## Search of crystals of four elements for a wanted volume per atom

Among 8 crystals of four elements, which one reaches a volume per atom of 11.406 Å³, within 0.300 Å³? Candidates are calculated one by one with PBE in the unnamed plane-wave code. Each candidate's mean atomic mass is already available and listed here.

```
candidate           mean atomic mass (u)
ZrHfAl4C5 (R3m)                     39.8
Ni3SnPbS2 (R-3m)                    80.9
Sc2Al3BN6 (P3m1)                    22.1
KHf2TiO6 (C2/m)                     54.0
SrCaHf2O6 (P4/mmm)                  58.1
AlGaSeO6 (P-42_1m)                  30.2
Al5Sb2As2P (Cm)                     55.9
Al2SiSnO7 (Cm)                      28.4
```

The choice is guided by a trend seen in earlier results for crystals of four elements: a higher mean atomic mass mostly goes with a larger volume per atom.

The first candidate is Al5Sb2As2P, and its volume per atom comes out as 25.364 Å³.

That is too high, so a crystal with a lower mean atomic mass comes next: Sc2Al3BN6, whose mean atomic mass is 22.1 u. It gives 11.196 Å³.

This crystal matches 11.406 Å³ within tolerance, which ends the search.